The aim is to identify the biaxial strain in the (001) plane for which the volume per atom of La2Co3 (Cmce) equals 19.13 Å³ to within 0.02 Å³. This is addressed by calculations with MACE at the MACE-MPA-0 level. Runs are possible at -1, 0, +1 and +2 % only, and no other settings were considered.

A first run at +2 % gives 19.48 Å³.
Because stretching a crystal usually gives it more volume, and the current value is too high, the search was moved to +1 %. There, 19.36 Å³ was obtained.
The straight line through the two latest values crosses the target at roughly −0.9 %. Accordingly, −1 % is chosen as the nearest available setting, and 19.13 Å³ is obtained.
The result therefore agrees with the target of 19.13 Å³ within the tolerance, so no further runs were made. In total, three runs were required.